The Young's modulus of TiC (rock salt) is to be brought to 473.89 GPa, within 2.00 GPa, by choice of the share of Ti replaced by Nb. Runs at several settings are calculated with MACE-MPA-0 in MACE. Runs can be performed at the following settings only: 0, 25, 50, 75 and 100 %.

A starting run at 100 % yields 450.13 GPa. Too low a value was returned by the first run, made at an extreme setting. This left settings on a single side, of which 50 % was taken next. It gave 483.12 GPa. The last two runs are joined by a straight line, which meets the target at about 64 %. The nearest setting, 75 %, gives 472.82 GPa. The target of 473.89 GPa is reached within the tolerance. No further settings were tried.